PBE calculations in VASP locate the biaxial strain in the (0001) plane that gives Zr3Ti2Pb5O15 (R3m) an effective hole mass of 0.756 mₑ, within 0.004 mₑ. We can run calculations only at -2.4, -1.2, 0 and +1.2 %.

We start at +1.2 % and obtain 0.837 mₑ. The search opens at the extreme end of the range, and the result there is too high. That leaves settings on one side only. We run 0 % next and obtain 0.807 mₑ.

The straight line through the two latest runs hits the target at about −2.0 %. We take −2.4 %, the nearest setting, and obtain 0.756 mₑ. That meets the target of 0.756 mₑ within the tolerance, and the search stops.